Screening crystals of four elements by band gap

Which of 9 crystals of four elements has a band gap of 2.492 eV, within 0.100 eV? We calculate the band gap with PBEsol in Quantum ESPRESSO, one candidate after another.

Earlier calculations give the formation energy of each candidate, as the following table lists.

\begin{tabular}{lr}
\hline
candidate & formation energy (eV/atom) \\
\hline
Ca6Ge2SO (C2/m) & -1.36 \\
BaFe2SnO6 (P4/mmm) & -1.60 \\
MnCo2WP2 (Pmn2\_1) & -0.60 \\
Cd6TeSe3S2 (Cm) & -0.54 \\
Zr2Hf3W3C4 (P3m1) & -0.26 \\
ZnAlFe2Co4 (P4/mmm) & -0.15 \\
YScAlN3 (Imm2) & -1.58 \\
HfSi2SnO8 (I-4m2) & -2.75 \\
ZrSnPb2O6 (Cm) & -1.99 \\
\hline
\end{tabular}

For crystals of four elements, earlier results link a higher formation energy to a mostly smaller band gap, and the search relies on this link.

We calculate MnCo2WP2 first and obtain 0.000 eV.

The result is too low. A lower formation energy points to HfSi2SnO8, with −2.75 eV/atom, and the calculation gives 2.870 eV.

We continue with ZrSnPb2O6, whose formation energy is higher at −1.99 eV/atom, because the last result is too high. This yields 2.503 eV.

This crystal meets the target of 2.492 eV, and the search stops.